## Identification of a crystal with a specified formation energy among crystals of space group P-6m2 that contain gold

The task was to find which of 11 crystals of space group P-6m2 that contain gold has a formation energy of −0.4910 eV/atom, within 0.0400 eV/atom. The formation energy was calculated for one candidate at a time with PBE in GPAW 26.7.0.

Earlier calculations had given the following values of mean nearest-neighbour distance for the candidates.

| candidate | mean nearest-neighbour distance (Å) |
|---|---|
| Cu3Au3Sn2 | 2.769 |
| Ba2AgAuBi2 | 3.163 |
| Sr2AgAuAs2 | 2.879 |
| VAu2CS | 2.362 |
| Au4Si3Ge3 | 2.644 |
| Sr2AgAuBi2 | 3.091 |
| Sr2AgAuSb2 | 3.013 |
| HfGaAu | 2.724 |
| In2AgAuSn2 | 3.027 |
| Sr2AgAuP2 | 2.799 |
| In2Cu2AgAu | 2.712 |

The choice was guided by earlier results for crystals of space group P-6m2 that contain gold, among which a larger mean nearest-neighbour distance mostly went with a lower formation energy. The search started with Sr2AgAuBi2, which gave −0.6869 eV/atom. With the result too low, the search moved to a smaller mean nearest-neighbour distance: Sr2AgAuSb2 (3.013 Å), which gave −0.8270 eV/atom. With Sr2AgAuSb2, the value moved away from the target even though the mean nearest-neighbour distance suggested otherwise. The search continued with this in mind. Since the value fell short of the target, Sr2AgAuP2 was chosen for its smaller mean nearest-neighbour distance of 2.799 Å. The result was −0.8530 eV/atom. The rule of thumb failed for Sr2AgAuP2, whose result moved further from the target. The mean nearest-neighbour distance was clearly not the only influence, and the search proceeded. Since the value fell short of the target, Au4Si3Ge3 was chosen for its smaller mean nearest-neighbour distance of 2.644 Å. The result was 0.1390 eV/atom. A straight line through the last two results put the target at a mean nearest-neighbour distance of about 2.742 Å. Of the remaining candidates, HfGaAu came nearest (2.724 Å) and gave −0.5171 eV/atom. This crystal matched the requirement, and the search ended after five runs.